To find the crystal among 13 crystals that contain zirconium whose formation energy is −2.437 eV/atom, within 0.100 eV/atom, the candidates were calculated one by one with SIESTA at the LDA level. From earlier calculations, the mean nearest-neighbour distance is available for every candidate, as shown in the following table.

| candidate | mean nearest-neighbour distance (Å) |
|---|---|
| ZrTiSi2 (Pmn2_1) | 2.510 |
| ZrGe3Sn4 (P3m1) | 2.640 |
| SrZrO3 (P4mm) | 2.158 |
| ZrGeSnC (P3m1) | 2.336 |
| ZrTiN2 (P-6m2) | 2.165 |
| ZrPd2Si2 (I4/mmm) | 2.453 |
| Zr3HfN4 (P-6m2) | 2.255 |
| MgZrO3 (P4mm) | 2.011 |
| ZrHfTi4N6 (C2) | 2.110 |
| ZrGe2 (Cmcm) | 2.665 |
| ZrSiO4 (F-43m) | 1.674 |
| KZrTiSnO6 (Cm) | 1.983 |
| BaZr2SnO6 (Pmm2) | 2.146 |

The choice of candidates was guided by earlier results for crystals that contain zirconium, which show that those with a larger mean nearest-neighbour distance mostly have a higher formation energy as well.

I started with MgZrO3, and its formation energy comes out as −3.183 eV/atom.

The result is too low, which points to a larger mean nearest-neighbour distance. The next candidate is therefore SrZrO3, with a mean nearest-neighbour distance of 2.158 Å, and it gives −3.765 eV/atom.

Against the rule of thumb, SrZrO3 moved the result further from the target, which shows that the mean nearest-neighbour distance alone does not decide the outcome, and the search goes on. Because the last result is too low, ZrPd2Si2 was taken next, as its mean nearest-neighbour distance of 2.453 Å is larger, and the calculation gives −0.870 eV/atom.

Drawing a straight line through the last two results, the target would be reached at a mean nearest-neighbour distance of about 2.293 Å, so the nearest remaining candidate, Zr3HfN4 (2.255 Å), was calculated next and gives −2.395 eV/atom.

As this falls within the allowed deviation from −2.437 eV/atom, this crystal is the one that was sought, and the search stopped here.